AlGa2N3 (Cmc2_1): setting the band gap by changing the strain along [010] under uniaxial stress

At which strain along [010] under uniaxial stress does the band gap of AlGa2N3 (Cmc2_1) reach 4.00 eV, within 0.01 eV? Calculations with GLLB-SC in GPAW answer this. Before these calculations, the structures had been relaxed with PBEsol. Only the values 0, +1.2, +2.4 and +3.6 % can be sampled in the calculations.

The search begins at 0 %, which gives 4.29 eV. Run one used the outermost setting, and the value came out too high. The remaining settings are all on one side. The search moved to +1.2 %. This run gave 4.21 eV. The last two runs, joined by a straight line, point to about +4.3 %. At +3.6 %, the nearest available setting, the result is 4.00 eV. The result is within the tolerance, so the search stops. In total we made three runs.